At what isotropic strain does the shortest interatomic distance of P (R-3m) come to 2.306 Å, to within 0.001 Å? I looked for it with PBEsol, run in the unnamed plane-wave code. I can only run it at -2.22, 0, +1.3 and +2.19 %.

Starting at 0 %, I got 2.311 Å.

The current value is too high. The relevant fact here is that stretching the lattice lengthens the bonds. Following it, the next setting is -2.22 %. That run gives 2.305 Å. That is within the tolerance, so the search stops here.